## Search over the biaxial strain in the (001) plane for a specified strain normal to the plane in CsScCl4 (P4_2/nmc)

This workflow searches for the biaxial strain in the (001) plane that brings the strain normal to the plane of CsScCl4 (P4_2/nmc) to -0.21 % (tolerance 0.05 %). Each run is a PET-MAD-S 1.6 calculation in UPET 0.3.1. No intermediate settings are available, as runs are limited to -2, -1, +1 and +2 %.

We start at -1 %, which gives 0.28 %.

At this point the result is too high. It is known that a crystal that is stretched in a plane usually gets thinner across it, so the search moves to +1 %, obtaining -0.23 %.

As this falls within the tolerance, the search is complete after two runs.